We seek the pressure at which Si (diamond) attains an isotopically pure lattice thermal conductivity at 300 K of 167.0 W/(m K) to within 0.3 W/(m K), determining it through PET-OMat-S calculations in UPET 0.3.1. Only the settings 0, 1, 2 and 3 GPa are accessible to the calculations, which restricts the comparison to these points.

A calculation at 1 GPa provides the starting value of 162.8 W/(m K).

The result falls short of the target, but one run alone does not reveal which way to move, so a further calculation at 2 GPa follows and gives 164.6 W/(m K).

A straight line through the last two runs reaches the target at about 3.3 GPa, and the nearest available setting, 3 GPa, gives 166.8 W/(m K).

The search is complete after three runs: 3 GPa gives 166.8 W/(m K), which meets the target.